**A target change in volume per atom among point defects in crystals that contain phosphorus**

We are looking among 16 point defects in crystals that contain phosphorus for one with a change in volume per atom of −1.673 %, give or take 0.100 %. Each candidate is calculated separately with LDA in SIESTA 5.4.2.

For each candidate, the distance to the site's neighbours is already known from earlier calculations, as listed here.

| candidate | crystal structure | defect | mean distance to neighbours (Å) |
|---|---|---|---|
| GaInP2 | P-4m2 | 12.5% Si | 2.292 |
| GaInSbP | Pmm2 | 25% Te | 2.791 |
| TaNbP2 | Cm | 25% Mo | 2.476 |
| Al2In2Sb3P | P3m1 | 25% Cd | 2.756 |
| GaTlAsP | Pmm2 | 12.5% C, −0.75% biaxial strain in the (001) plane | 2.140 |
| Al3SbAsP | P3m1 | 3.7% Si | 2.475 |
| Ga3In4AsP6 | Cm | 12.5% Pb | 2.675 |
| CdP2 | Pna2_1 | In-doped, cell of 24 atoms | 2.570 |
| GaIn2BiP2 | P3m1 | 12.5% Se, −1% biaxial strain in the (0001) plane | 2.672 |
| GaIn3SbP3 | Pmm2 | 8.33% Sn | 2.715 |
| In5SbP4 | I-4m2 | 25% S | 2.609 |
| Ga2In4Sb3P3 | Pmm2 | 12.5% Cd | 2.724 |
| Ga4As3P | P-43m | S-doped, cell of 32 atoms | 2.466 |
| CdSnP2 | I-42d | Ge-doped, cell of 40 atoms | 2.355 |
| Ca2Sc2P2C | P-6m2 | 25% Ge | 2.967 |
| AlIn5P6 | Pm | Hg-doped, cell of 24 atoms | 2.502 |

In earlier results for point defects in crystals that contain phosphorus, the change in volume per atom was mostly larger where the distance to the site's neighbours was larger. This tells us which candidate to try next.

1. First up is In-doped CdP2, which gives 0.767 %.
2. That is too high, so the next pick has a smaller distance to the site's neighbours: GaTlAsP with 12.5% C, at 2.140 Å. It gives −1.730 %.

That is close enough to −1.673 %. This crystal is the answer, and the search took two runs.